We look for the share of P replaced by As that brings the volume per atom of GaInP2 (Pmc2_1) to 24.942 Å³, allowing a deviation of 0.200 Å³. The runs are PET-OMat-S calculations carried out in UPET 0.3.1. Calculations are available only at 0, 25, 50, 75 and 100 %, so the answer has to be chosen from among these settings.

The first run, at 25 %, gives 24.258 Å³. The result falls short of the target, and one run cannot tell us which way to go. A second run at 0 % gives 23.529 Å³. The linear estimate from the last two runs is about 48 %, so the next run is at the nearest available setting, 50 %. It gives 25.003 Å³. The result agrees with 24.942 Å³ to within the tolerance, and no further runs are needed.